Using VASP with PBEsol+U, candidates from 15 crystals that contain zinc are calculated one by one until the band gap matches 3.93 eV within 0.10 eV. Before these calculations, the structures had been relaxed with another method, PBEsol.

Below, the known mean atomic mass of each candidate is listed:

```
candidate     structure  mean atomic mass (u)
ZnCO3              R-3c                  25.1
ZnCoTe2           P-4m2                  94.9
ZnCd3SeS3           R3m                  72.2
Zn2AlIn3O8         R-3m                  45.0
ZnS         zinc blende                  48.7
MgZn3O4            P3m1                  35.6
MgZnO2           Pmn2_1                  30.4
ZnF2             rutile                  34.5
Zn2Sn2AsP3           C2                  67.0
MnZnTe2              Cm                  93.9
Zn5Te3Se2           R3m                  86.8
ZnIn2Se4            I-4                  87.3
MgZnAl4Se8        F-43m                  59.2
MgZn2CdS4          P3m1                  49.5
Mg3Zn2O5           R-3m                  28.4
```

Among crystals that contain zinc, earlier results show that a higher mean atomic mass mostly goes with a smaller band gap. We use this to choose the next candidate.

As a first candidate, MgZn2CdS4 gives 1.76 eV. Since the result is too low, we pick a crystal with a lower mean atomic mass, namely ZnCO3 (25.1 u), and get 3.93 eV. That is within the tolerance, so this crystal is the answer, found after two runs.